Calculations with PBEsol in Quantum ESPRESSO 7.5 are used to find the pressure that brings the Debye temperature of TiN (rock salt) to 969 K, within 2 K. Calculations can be done at 0, 2.5, 5, 7.5 and 10 GPa and at no other setting.

Starting at 2.5 GPa, the result is 964 K. The value is too low. Since a single run does not show the direction, a second one follows at 7.5 GPa and gives 981 K. The last two runs, joined by a straight line, point to about 4.0 GPa. At 5 GPa, the nearest setting available, the result is 973 K. The results for the adjacent settings 2.5 GPa and 5 GPa enclose 969 K, yet each lies outside the tolerance. The closest result belongs to 5 GPa and amounts to 973 K. Joining the two results by a straight line gives an estimate of about 3.9 GPa for the target.